At which biaxial strain in the (10-10) plane the volume per atom of Ga2InAs3 (P3m1) comes to 23.72 Å³, within 0.04 Å³, is settled here by calculations with PBEsol+D4 in the unnamed plane-wave code. Only the settings -0.8, 0, +0.8 and +1.6 % were available for the runs.

A first run is made at 0 % and gives 23.97 Å³.

It is known that stretching a crystal usually gives it more volume. With the present value too high, the next run therefore uses -0.8 %, which yields 23.73 Å³. The tolerance is satisfied at this point, which concludes the search.